Using the unnamed code with PBE, we search for the biaxial strain in the (010) plane at which CoMo2S4 (C2/m) reaches a density of 5.82 g/cm³, within 0.01 g/cm³. Calculations are available only at the following settings: -1, 0, +1 and +2 %.

At 0 %, the first calculation gives 5.90 g/cm³.

The value so far is too high. Since stretching a crystal usually lowers its density, the next setting should lie on the side this indicates, so we try +1 %. It gives 5.82 g/cm³.

This is within the tolerance of the target, so the search ends here.